**Finding the biaxial strain in the (001) plane that gives PdH12C12N2Cl4 (P-1) a chosen minimum direct gap**

For PdH12C12N2Cl4 (P-1), the question is which biaxial strain in the (001) plane gives a minimum direct gap of 2.463 eV, with a tolerance of 0.005 eV. The runs use HSE06+D3 in VASP. Calculations are available only at -1, -0.5, 0, +0.5 and +1 %.

The first run, at −1 %, gives 2.552 eV.

At the first setting, which lies at the edge of the range, the value was too high. The search continues on the only side left, with −0.5 %, and the result is 2.527 eV.

A linear estimate from the two latest runs gives about +0.78 %. Running at +1 %, the closest available setting, yields 2.447 eV.

On a straight line through the last two runs, the target falls at roughly +0.70 %. The next run is therefore at +0.5 %, which gives 2.465 eV.

That is close enough to the target of 2.463 eV, and the search stops here.